## Selecting from crystals of four elements by Debye temperature

Runs with PET-OMat-S in UPET are used to find a crystal with a Debye temperature of 234.85 K, within 10.00 K. There are 13 crystals of four elements to choose from, and they are calculated one at a time.

The table shows the volume per atom for each candidate. These values were obtained in earlier calculations.

\begin{tabular}{lr}
\hline
candidate & volume per atom (Å³) \\
\hline
VAl2BiO6 (R3) & 10.62 \\
Mg4Cd4Se3S5 (R3m) & 26.00 \\
FeNi3CuPt3 (P-4m2) & 12.96 \\
Mg3Zn3Se4S2 (Pmn2\_1) & 23.99 \\
NiPd3Pt2Si3 (Pm) & 14.17 \\
Mg2CrMoN4 (P-3m1) & 9.27 \\
In3Ni6CuAg2 (P-6m2) & 16.22 \\
NbSi3Ge3C (R3m) & 18.67 \\
GeSnTeSe (P1) & 29.27 \\
Co4Ni2Cu5Pt (Pmm2) & 11.73 \\
TiTaAlRu (P4mm) & 16.00 \\
Pd5PtSi2Ge (Amm2) & 14.96 \\
Ta3Co3RuGe (R3) & 14.67 \\
\hline
\end{tabular}

The choice of candidates is guided by earlier results. For crystals of four elements, those with a larger volume per atom mostly have a lower Debye temperature. Candidate 1 is VAl2BiO6, with a Debye temperature of 529.45 K. Too high a value calls for a larger volume per atom. The next candidate is NbSi3Ge3C, at 18.67 Å³. The result is 255.82 K. The target is lower than this. A larger volume per atom is needed. Mg3Zn3Se4S2, with 23.99 Å³, yields 278.57 K. For Mg3Zn3Se4S2, the value went the wrong way. The volume per atom alone does not decide the outcome. The search continues. Since the value lies above the target, we choose a larger volume per atom and calculate Mg4Cd4Se3S5 (26.00 Å³), which gives 238.47 K. The tolerance is met. The search ends after four runs.